Out of 9 crystals that contain lithium, the goal is one with an effective electron mass of 0.284 mₑ, within 0.006 mₑ. Candidates are calculated one after another with PW91 in FLEUR. The crystal structures were relaxed beforehand with PBE, not with the method used for these values. For each candidate, the band gap is known from earlier work. The table lists them.

```
candidate             band gap (eV)
LiAg3I4 (C2/m)                1.175
Li2TaNbO6 (P4/m)              2.060
LiAg3Cl4 (C2/m)               1.474
Li4PH (I4_1/a)                1.216
SrLi4Te2Br2 (P4/mmm)          2.284
LiAgCl2 (Pmn2_1)              2.382
Li3Bi (P6_3/mmc)              0.460
SrLi4S2Br2 (P4/mmm)           2.671
Li4AsH (I4_1/a)               0.990
```

Earlier results for crystals that contain lithium show that those with a larger band gap mostly have a larger effective electron mass. That is a useful guide when choosing the next candidate.

First up is LiAgCl2, with an effective electron mass of 0.440 mₑ. The result is above the target, so I moved to a crystal with a smaller band gap, namely LiAg3Cl4 (1.474 eV). That gives 0.311 mₑ. The linear estimate through the last two runs is a band gap near 1.284 eV. The best match left is Li4PH, with 1.216 eV, giving 0.354 mₑ. The result for Li4PH moved away from the target. The band gap is a guide here, not the whole story. To bring the value down, the next candidate needs a smaller band gap. That is Li3Bi, with 0.460 eV, which gives 0.282 mₑ. So this crystal is the one, found after four runs.